To find where the volume per atom of Mg3Sb2P4 (P-43m) comes to 26.021 Å³, within 0.040 Å³, we vary the biaxial strain in the (001) plane and calculate each setting with r2SCAN in VASP. Only the settings 0, +1.2, +2.4 and +3.6 % are available for calculation.

The search opens at 0 % with a result of 25.543 Å³. The value so far is too low. Since stretching a crystal usually gives it more volume, the next run moves to +2.4 %, which gives 26.011 Å³. This one is within the tolerance, and the search finishes.